Target for AlGa2Sb3 (C222_1): a maximum gap near the Fermi level of 0.819 eV, within 0.005 eV. I vary the share of Ga replaced by Mg and calculate each setting with rSCAN in VASP. Before these calculations I had relaxed all crystal structures with r2SCAN. I can only run the calculations at 0, 6.25, 12.5 and 25 %.

I start at 25 %, which gives 0.669 eV. My first run was at one end of the range of settings, and its value came out too low. That leaves only settings on one side, so I ran 12.5 % next. It gives 0.671 eV. Closer, but not there yet. I go on to 6.25 %, which gives 0.818 eV. Close enough to 0.819 eV. I stop the search after three runs.